We look for the strain along [0001] under uniaxial stress at which the volume per atom of Li2TaNbO6 (R-3) reaches 11.03 Å³, within 0.01 Å³, and answer this with PBE calculations in SIESTA 5.4.2. At present the workflow accepts just the settings 0, +1.5, +3 and +4.5 %.

We start at 0 % and get 10.90 Å³.

The result so far is too low. Since stretching a crystal usually gives it more volume, the search moves to +1.5 %, which gives 10.97 Å³.

By a linear estimate, the target lies at about +2.8 %. The run at +3 %, the nearest available setting, gives 11.03 Å³.

The result matches 11.03 Å³ within the tolerance, and the search stops after three runs.